Candidates among crystals that contain sulfur for a wanted effective hole mass

The target was an effective hole mass of 0.45 mₑ, within 0.04 mₑ. The candidates were 12 crystals that contain sulfur. I calculated one at a time, with PBE in VASP. From earlier calculations, the candidates have the following band gaps.

| candidate | structure | band gap (eV) |
|---|---|---|
| Zn2BeHgS4 | P3m1 | 1.05 |
| Zn2TeS | P-4m2 | 0.89 |
| GaAgSeS | C2 | 0.54 |
| BaSnS3 | P6_3/mmc | 0.44 |
| SiGeSnS6 | Cc | 1.66 |
| Zn2Cd2SeS3 | Pm | 0.87 |
| Na2CdAu4S4 | Ibam | 1.49 |
| Mg6SeS5 | P3m1 | 2.69 |
| Zn4CdSeS4 | R3m | 0.69 |
| BaLa3Sb3S | P-6m2 | 0.56 |
| Ba2SeS3 | P1 | 1.16 |
| AlGaIn2Te2S2 | C2 | 0.49 |

Earlier results for crystals that contain sulfur show that those with a larger band gap mostly have a larger effective hole mass. I used that to pick the next candidate. First up was BaLa3Sb3S. The result was 0.32 mₑ. The result was below the target. So I went to a larger band gap and chose Zn4CdSeS4 (0.69 eV). That gave 0.41 mₑ. That matches 0.45 mₑ within the tolerance. This is the one. It took two runs.